Which of these 13 crystals that contain barium has a volume per atom of 11.2 Å³, within 0.8 Å³? We find out by calculating one candidate after another with r2SCAN in the unnamed code.

For each candidate we already have the mean atomic mass:

```
candidate	structure	mean atomic mass (u)
BaSrTi2O6	R3m	41.7
Ba4MgCdSn2	R-3m	115.4
Ba2Fe2Se2Br2O	I4/mmm	80.0
BaLaAgTeO6	F-43m	60.8
BaIn2AuGe	I4mm	127.3
BaMgC4	Cmmm	34.9
BaZrTi2O7	Imma	39.7
BaZrGa2O6	P4/mmm	46.4
Ba3Zr2SnO9	Cmmm	57.1
Ba2TiPbO6	Fm-3m	62.6
BaLa2TiO6	R32	55.9
Ba6GaBiO2	P4/mmm	113.5
BaCl2	P-62m	69.4
```

In earlier results for crystals that contain barium, mean atomic mass and volume per atom mostly rise together: a higher mean atomic mass, a larger volume per atom. That tells us where to look.

1. We start with Ba3Zr2SnO9, which gives 14.6 Å³.
2. Above target. Next is BaZrGa2O6, with a lower mean atomic mass of 46.4 u. Result: 11.3 Å³.

So this is the crystal we were looking for.